Searching films with (010) faces for a target electron affinity

This search covered 11 films with (010) faces and sought an electron affinity of 3.27 eV, within 0.04 eV. Each candidate was calculated individually with HSE06@PBE using GPAW. All calculations used structures previously relaxed with PBEsol. The following table lists the candidates together with their band gap, taken from earlier calculations.

| candidate | crystal structure | film | band gap (eV) |
|---|---|---|---|
| Ga5SbAs4(010) | Imm2 | 10.2 Å | 0.9 |
| Ge2TeS(010) | Cm | 9.9 Å | 1.0 |
| Al2GaIn2P5(010) | Cm | 4.0 Å | 2.7 |
| NaLiAl2Se4(010) | C222_1 | 9.6 Å | 2.0 |
| ZrHfO4(010) | Pc | 5.0 Å | 5.2 |
| Al2GaN3(010) | Imm2 | 9.4 Å | 3.5 |
| Hf2WO6(010) | – | 8 Å, W at the surface | 2.9 |
| Ga2Se3(010) | Cc | 5.8 Å | 2.3 |
| Mg3ZnO4(010) | C2/m | 6.0 Å | 3.2 |
| ZnBeTeS(010) | Cm | 3.9 Å | 3.9 |
| AlGa2InS6(010) | Cm | 5.5 Å | 2.7 |

For films with (010) faces, earlier results indicated that the electron affinity was mostly smaller when the band gap was larger. The choice of candidates followed this trend. The calculation for Al2GaIn2P5(010), the first candidate, yielded 3.42 eV. The value lay above the target, and the search moved to a larger band gap. The candidate Hf2WO6(010), with a band gap of 2.9 eV, gave 3.24 eV. The result met the target of 3.27 eV within the tolerance, and this crystal was taken as the one sought.